The aim is to find the thickness of a hydrogen-capped film with (111) faces at which C (diamond) has an ionisation energy of 4.083 eV, to within 0.030 eV. Calculations were performed with PBEsol using VASP. Calculations are available only at the following settings: 4.1, 6.2, 8.2 and 10.3 Å.

A first calculation at 8.2 Å gives 3.671 eV. The result lies below the target. To establish the direction, a second calculation is performed at 6.2 Å, which yields 3.817 eV.

Moving further in the same direction, the next run is made at 4.1 Å. It gives 4.085 eV. This value lies within the tolerance of the target, and the search stops after three runs.